Our aim was to tune the biaxial strain in the (100) plane until the density of Fe3Ni2 (C2/m) came within 0.020 g/cm³ of 8.203 g/cm³. All runs were done in the chgnet package with CHGNet 0.3.0. The calculations could be done at -2.4, -1.2, 0, +1.2 and +2.4 % only.

The run at 0 % comes out at 8.306 g/cm³.

Our current value is too high. From physics we expect that stretching a crystal usually lowers its density. Following that, we chose +1.2 %, and it gave 8.206 g/cm³. This is close enough to 8.203 g/cm³, and we are done after two runs.